**Screening crystals of space group R3m that contain sulfur for a target band gap**

Using PBEsol in PySCF 2.15.1, we calculate the band gap of 8 crystals of space group R3m that contain sulfur one by one until we find a band gap of 1.07 eV within 0.04 eV. Each crystal structure was first relaxed with PBE, and the calculations started from these geometries.

The table lists the mean atomic mass of the candidates, which is known in advance.

<table>
<tr><th>candidate</th><th>mean atomic mass (u)</th></tr>
<tr><td>Zn2SeS</td><td>60.4</td></tr>
<tr><td>Hg2SeS</td><td>128.1</td></tr>
<tr><td>CdZnS2</td><td>60.5</td></tr>
<tr><td>CdHgS2</td><td>94.3</td></tr>
<tr><td>Pb2SeS</td><td>131.4</td></tr>
<tr><td>Cd2SeS</td><td>84.0</td></tr>
<tr><td>Sn4Se3S5</td><td>72.7</td></tr>
<tr><td>Sn4Te3S5</td><td>84.8</td></tr>
</table>

Previous results for crystals of space group R3m that contain sulfur indicate that the band gap is mostly smaller when the mean atomic mass is higher. That helps us choose among the candidates. The first candidate is Sn4Te3S5, and its band gap comes out as 0.00 eV. As the value falls short of the target, the next candidate is chosen with a lower mean atomic mass. This is Zn2SeS (60.4 u), which yields 1.14 eV. A straight line through the last two results puts the target at a mean atomic mass of about 61.9 u. Of the crystals left, CdZnS2 comes nearest (60.5 u), and it gives 1.08 eV. This crystal matches the target of 1.07 eV, and the search ends after three runs.